# A target maximum zone-centre phonon frequency without LO shift and where to find it among crystals that contain silicon

Which of these 10 crystals that contain silicon has a maximum zone-centre phonon frequency without LO shift of 526.2 cm⁻¹, within 20.0 cm⁻¹? The maximum zone-centre phonon frequency without LO shift is calculated for one candidate at a time with PBE in the unnamed code.

The mean atomic mass of each candidate is known in advance and listed here.

```
candidate          mean atomic mass (u)
HfTiSi2Ge2 (F222)                    71
TaSiAs (P4/nmm)                      95
Si3PbC4 (P3m1)                       42
SiGe2 (P-3m1)                        58
Cs3La3Si2Cl4 (Cc)                    84
Pt2SiGe (Pmc2_1)                    123
TiSiC2 (Cm)                          25
HfPdWSi (Pmmm)                      124
RuSi (P2_13)                         65
V2SiC (P4/mmm)                       35
```

Among crystals that contain silicon, a higher mean atomic mass has mostly gone with a lower maximum zone-centre phonon frequency without LO shift in earlier results. That guides the choice here. The first candidate is TiSiC2. Its maximum zone-centre phonon frequency without LO shift comes out at 827.0 cm⁻¹. That is too high, so next is a crystal with a higher mean atomic mass. This is HfTiSi2Ge2, at 71 u, and it gives 359.9 cm⁻¹. By a linear estimate, the target needs a mean atomic mass of about 55 u. Among the remaining crystals, SiGe2 is closest at 58 u. Its result is 386.6 cm⁻¹. Since the result is too low, we turn to V2SiC, which has a lower mean atomic mass (35 u). It gives 539.1 cm⁻¹. This is the crystal we were looking for, so the search stops here.